At which share of O replaced by F does the lattice parameter c of Zr3HfO8 (Pmm2) reach 5.274 Å, within 0.004 Å? Calculations with PET-OMat-S in UPET 0.3.1 answer this. Runs can only be done at 0, 3.12, 6.25 and 12.5 %. Nothing in between is available.

The search begins at 12.5 %, with a result of 5.187 Å. Run 1 was at an end of the available range. The value was too low. The search continues on the one remaining side. Setting 6.25 % gives 5.208 Å. The last step went the right way but not far enough, so the next run is at 3.12 %. It gives 5.253 Å. Right direction, but too short a step. The run at 0 %, further on, yields 5.275 Å. This meets the tolerance, which ends the search after four runs.

Each run described in this section is given in the table, ordered by when it was made.

```json
[
  {"share replaced (%)": 12.5, "c (Å)": 5.187},
  {"share replaced (%)": 6.25, "c (Å)": 5.208},
  {"share replaced (%)": 3.12, "c (Å)": 5.253},
  {"share replaced (%)": 0, "c (Å)": 5.275}
]
```